The task is to find which of 11 films that contain silicon has a density of states near the Fermi level of 0.482 states/eV per atom, within 0.020 states/eV per atom. The density of states near the Fermi level is calculated for one candidate at a time, with PBEsol in GPAW.

The table below shows the mean nearest-neighbour distance for each candidate. These values come from earlier calculations.

| candidate | crystal structure | film | mean nearest-neighbour distance (Å) |
|---|---|---|---|
| MoSiGe(110) | I4mm | 4.6 Å | 2.5167 |
| Ti2SiGe(100) | C2/m | 6.5 Å | 2.6124 |
| Si3C(11-20) | P3m1 | 5.1 Å | 1.9739 |
| NiSi2(111) | fluorite | 12.4 Å | 2.3188 |
| Pt2SiGe(001) | P2_1/c | 3.7 Å | 2.4455 |
| Ca2MgScSi2(11-20) | – | 9 Å, Sc at the surface | 2.7786 |
| BaSi2(11-20) | P6/mmm | 6.1 Å | 2.7410 |
| TaSiGe(001) | C2 | 6.7 Å | 2.6088 |
| Si3Ge2C(100) | Imm2 | 5.4 Å | 2.0575 |
| NbInSi2(11-20) | R3m | 5.2 Å | 2.5198 |
| HfNi2Si2(100) | I4/mmm | 7.4 Å | 2.3385 |

The candidates are films that contain silicon. For such films that contain silicon, earlier results link a larger mean nearest-neighbour distance with a higher density of states near the Fermi level in most cases. The choice relies on this link. The search starts with Si3Ge2C(100). The result is 0.391 states/eV per atom. The value falls short. A larger mean nearest-neighbour distance should help. NiSi2(111) has 2.3188 Å and gives 0.317 states/eV per atom. With NiSi2(111), the result drifted away from the target. So the mean nearest-neighbour distance is only a rough guide. The search goes on. Since the value was below the target, the search moved to a larger mean nearest-neighbour distance with NbInSi2(11-20), at 2.5198 Å, which gave 0.500 states/eV per atom. The match is found. The search ends here, after three runs.